The aim is to find the biaxial strain in the (001) plane at which W4TeSe7 (Pm) has a density of 9.32 g/cm³, within 0.02 g/cm³. Method: PET-OMat-S+D3(BJ) in UPET. The search is limited to -1.6, -0.8, 0, +0.8 and +1.6 %, as runs at other settings are not possible.

The first run, at -0.8 %, gives 9.62 g/cm³. The value so far is too high. Since stretching a crystal usually lowers its density, the next setting is +0.8 %. It gives 9.39 g/cm³. A linear estimate from the last two runs puts the target near +1.29 %. The closest setting, +1.6 %, gives 9.28 g/cm³. No setting meets the target. +0.8 % and +1.6 % are neighbours, and the target lies between their results, but neither is within the tolerance. The closest is +1.6 %, with 9.28 g/cm³. A straight line between the two results reaches 9.32 g/cm³ at about +1.31 %.